Using r2SCAN in VASP, I look for the pressure at which Sn3Pb5Se8 (P2/m) reaches a lattice parameter c of 9.498 Å, within 0.020 Å. The settings I can compute are limited to 0, 1.5, 3 and 6 GPa.

Starting at 0 GPa, I get 9.658 Å.
Result so far: too high. It is known that pressure usually shortens the lattice parameters, which points to 3 GPa. That run gives 9.485 Å.
This result lies within the tolerance of the target, and I stop after two runs.